The question is which share of Sn replaced by Sb gives MgCuSn (half-Heusler) a density of states near the Fermi level of 0.256 states/eV per atom, within 0.002 states/eV per atom. Runs at several settings with PBEsol in VASP answer it. For reference, the available settings are 0, 25, 50, 75 and 100 %, and no others.

A first run is made at 25 %. The result is 0.262 states/eV per atom. With the value too high and only one point so far, we add a run at 75 %, which gives 0.235 states/eV per atom. With the target bracketed by 25 % and 75 %, the next setting is 50 %. It yields 0.256 states/eV per atom. With this, the target of 0.256 states/eV per atom is reached within the tolerance, and no further runs are needed.